Aim of this experiment: find the biaxial strain in the (001) plane that brings the density of FeCo2Ni (Cmmm) to 8.75 g/cm³ (tolerance 0.01 g/cm³). Method: PBE, as implemented in VASP 6.6.1. For this question, only the settings -1.5, -1, -0.5 and 0 % are open to us in the runs.

The starting point is 0 %, with a result of 8.70 g/cm³.

Known from physics: stretching a crystal usually lowers its density. With the current value too low, the search moves to −0.5 % and obtains 8.75 g/cm³. With this, the target of 8.75 g/cm³ is met within the tolerance, and the search stops.